Here the goal is an ionisation energy of 8.49 eV, to within 0.10 eV, among 11 films with (001) faces. I did the calculations one by one with HSE06@PBE in GPAW. The structures were relaxed beforehand with PBEsol, not with the method used for these values. Earlier calculations give the band gap of each candidate, listed in the table below.

| candidate | crystal structure | film | band gap (eV) |
|---|---|---|---|
| Ba2SnO4(001) | – | 13 Å, Ba at the surface | 3.9 |
| Bi2Se3(001) | Pnma | 11.4 Å | 1.6 |
| CsSbO2(001) | C2/c | 9.4 Å | 3.5 |
| Na3Li2Cl5(001) | – | 14 Å, Li at the surface | 6.3 |
| SnO2(001) | P4_2/mnm | 4.8 Å | 2.1 |
| SiGeN2O(001) | P2_1 | 4.8 Å | 3.9 |
| Al2Si2O7(001) | C2/c | 8.8 Å | 6.6 |
| Li2PtF6(001) | P4_2/mnm | 9.2 Å | 4.7 |
| PbI2(001) | rutile | 9.5 Å | 2.8 |
| ZnWO4(001) | P2/c | 4.9 Å | 5.8 |
| PbSe(001) | rock salt | 12.2 Å | 1.3 |

I chose the next candidate using a trend from earlier results: for films with (001) faces, a larger band gap mostly means a higher ionisation energy.

First I calculated Bi2Se3(001) and got 5.75 eV.

That is too low. The next candidate has a larger band gap. It is Li2PtF6(001), at 4.7 eV, and it gives 8.53 eV.

So Li2PtF6(001), at 8.53 eV, meets the target of 8.49 eV after two runs.